For CuAg5Sn2 (Pm), I searched for the strain along [100] under uniaxial stress that gives a mean nearest-neighbour distance of 2.837 Å within 0.001 Å, using calculations with PBEsol in the unnamed plane-wave code. Runs were possible only at -1, -0.5, 0, +0.5 and +1 %, so I had to choose from these values.

My first run, at 0 %, gave 2.850 Å.

Because stretching a crystal usually moves its atoms apart, and my value was too high, I tried -0.5 % next and obtained 2.844 Å.

Using the last two runs for a linear estimate, I expected the target at roughly -1.08 %. At -1 %, the closest setting I had, the result was 2.837 Å.

The result is within the tolerance, which ended the search after three runs.